### Searching films with (110) faces that contain chlorine for a target ionisation energy

We look for an ionisation energy of 6.321 eV, within 0.080 eV, among 8 films with (110) faces that contain chlorine. Each candidate is calculated in turn with r2SCAN in the unnamed code. Here are the mean nearest-neighbour distances of all candidates, taken from earlier calculations.

| candidate | crystal structure | film | mean nearest-neighbour distance (Å) |
|---|---|---|---|
| SrCl2(110) | fluorite | 7.3 Å | 2.96 |
| Cs4TlCl5(110) | I4 | 7.6 Å | 3.29 |
| Li2ClF(110) | P4/mmm | 11.8 Å | 2.14 |
| LiCl(110) | rock salt | 19.7 Å | 2.48 |
| Rb2K3Cl5(110) | – | 11 Å, Rb at the surface | 3.14 |
| K3Na2Cl5(110) | – | 11 Å, Na at the surface | 2.94 |
| K3Ag2Cl5(110) | – | 11 Å, Ag at the surface | 2.85 |
| ThCl4(110) | I4_1/amd | 14.9 Å | 2.70 |

Among films with (110) faces that contain chlorine, a larger mean nearest-neighbour distance has mostly gone with a lower ionisation energy in earlier results. The search uses this to pick candidates. We start with Rb2K3Cl5(110). Its ionisation energy comes out as 5.799 eV. The result is too low. We move to a crystal with a smaller mean nearest-neighbour distance, K3Na2Cl5(110) (2.94 Å), which gives 6.609 eV. The linear estimate from the last two results is a mean nearest-neighbour distance of about 3.01 Å. The closest remaining candidate is SrCl2(110) (2.96 Å). It gives 6.265 eV. That matches the target 6.321 eV within the tolerance, and the search ends after three runs.